The task is to find, among 16 single layers, one with an ionisation energy within 0.080 eV of 6.406 eV. Each candidate requires a separate LDA calculation in GPAW with local orbitals. The geometries were taken from a prior relaxation with rev-vdW-DF2. Earlier calculations give the following values of band gap for the candidates.

```json
[
  {"candidate": "SnPbBr4", "band gap (eV)": 2.177},
  {"candidate": "MnZnBr4", "band gap (eV)": 1.412},
  {"candidate": "BP", "band gap (eV)": 0.889},
  {"candidate": "B3P2N", "band gap (eV)": 0.822},
  {"candidate": "SnSe", "band gap (eV)": 0.903},
  {"candidate": "CdSiCl6", "band gap (eV)": 3.642},
  {"candidate": "GaTe", "band gap (eV)": 1.409},
  {"candidate": "GeI2", "band gap (eV)": 2.119},
  {"candidate": "WS2", "band gap (eV)": 1.931},
  {"candidate": "Pb2TeSe", "band gap (eV)": 0.860},
  {"candidate": "WMoTe2Se2", "band gap (eV)": 1.259},
  {"candidate": "BSb", "band gap (eV)": 0.382},
  {"candidate": "WMoS4", "band gap (eV)": 1.779},
  {"candidate": "BaSn2PbF8", "band gap (eV)": 4.371},
  {"candidate": "MoTe2", "band gap (eV)": 1.063},
  {"candidate": "BiIO", "band gap (eV)": 1.374}
]
```

For single layers, earlier results indicate that the ionisation energy is mostly higher where the band gap is larger. The search uses this as a guide.

Starting with GeI2, the calculated ionisation energy is 5.849 eV.

The value is below the target, which calls for a larger band gap. CdSiCl6, at 3.642 eV, gives 7.483 eV.

A straight line through the last two results puts the target at a band gap of about 2.638 eV. Of the crystals left, SnPbBr4 comes nearest, with 2.177 eV, and gives 6.470 eV.

This is the crystal sought. The search is complete after three runs.